The goal here is to find, among 16 crystals that contain tellurium, one with a mean nearest-neighbour distance of 2.0679 Å, within 0.0400 Å. Candidates were calculated one after another with PBE+D3(BJ) in VASP.

The table below gives the mean atomic mass of each candidate, which is known beforehand.

```
candidate	structure	mean atomic mass (u)
NbWTeS3	P3m1	83.42
InBi2Sb3Te9	Cm	136.43
GaCuSb2Te5	P3m1	112.75
TaSn2Te3Se3	P3m1	115.34
Sb4Te5Se	C2/m	120.40
GaSb3Te3Se3	P3m1	105.47
As2Te2Se	R-3m	96.80
VPtTe4	P2/m	126.07
Zr4TeSe6S	Pm	83.20
ZnPbTeSe	Pmm2	119.79
TeO3	C2/m	43.90
ZrHfSnTe6	P3m1	128.22
Te3O4	Pmmm	63.83
W3SnTe4S4	P3m1	109.07
InTeI	P2_1/c	123.11
Sb8TeSe5S6	Pm	84.44
```

The choice is guided by earlier results for crystals that contain tellurium. In these, crystals with a higher mean atomic mass mostly also have a larger mean nearest-neighbour distance.

1. The first candidate is Sb4Te5Se, whose mean nearest-neighbour distance comes out at 3.0061 Å.
2. Too high, so we looked for a lower mean atomic mass. The choice is TeO3, whose mean atomic mass is 43.90 u, and the result is 1.9708 Å.
3. Since the value is too low, the next candidate should have a higher mean atomic mass. That is Te3O4, at 63.83 u, and it yields 2.0857 Å.

That settles it: Te3O4 gives 2.0857 Å, close enough to 2.0679 Å, after three runs.